Searching crystals that contain oxygen for one with a wanted minimum direct gap

You wanted to know which of the 12 crystals that contain oxygen has a minimum direct gap of 2.49 eV, within 0.10 eV. Since the minimum direct gap has to be calculated for one candidate at a time, I ran them one after another with PBEsol in VASP 6.6.1.

From earlier calculations, the mean nearest-neighbour distance of each candidate is already known, as the table below shows.

```
candidate      structure  mean nearest-neighbour distance (Å)
Li4Ti2SiSnO10      P-4m2                                1.824
LaScHf2O7             C2                                2.006
VCd2BO6               R3                                1.682
Ge2OF2          P4_2/nmc                                1.961
ZrSiO4              P2/c                                1.820
Sc2TiN2O2          P-6m2                                2.065
RbTlO             P4/nmm                                2.316
NaHf2BiO6         P4/mmm                                2.188
Sr2TiSnO6           I4/m                                2.092
LaYH6O6              P-6                                1.192
YScAl2O6          P2_1/c                                1.844
KO              P6_3/mmc                                2.127
```

Among crystals that contain oxygen, a larger mean nearest-neighbour distance has mostly gone with a smaller minimum direct gap in earlier results, which helped decide which candidate to try. To begin with I took KO, which gave 2.22 eV. This was too low, which called for a smaller mean nearest-neighbour distance. I chose Sc2TiN2O2 at 2.065 Å, and the result was 1.37 eV. Sc2TiN2O2 did not behave as the rule of thumb suggested and moved the result away from the target. Evidently the mean nearest-neighbour distance is not the whole story, and I kept going. Since the result was below the target, I moved to VCd2BO6, with a smaller mean nearest-neighbour distance of 1.682 Å, and got 2.53 eV. That matches 2.49 eV, so this crystal is the one the search was after.